We want the uniaxial strain along z at which AlRu (CsCl type) has a pressure of -3.0 GPa, to within 0.2 GPa, and we find it with r2SCAN calculations in the unnamed code. Runs are possible at +0.5, +1, +1.5, +2, +2.5 and +3 %, and at no other settings.

We start at +3 % and get -6.0 GPa. With the current value too low, we can use a simple physical fact. Stretching a crystal lowers the pressure in it. Following this, the search moves to +2 % and obtains -4.1 GPa. Drawing a straight line through the last two results puts the target near +1.42 %. We take +1.5 %, the closest setting on offer, and get -3.1 GPa. That is close enough, and the search ends.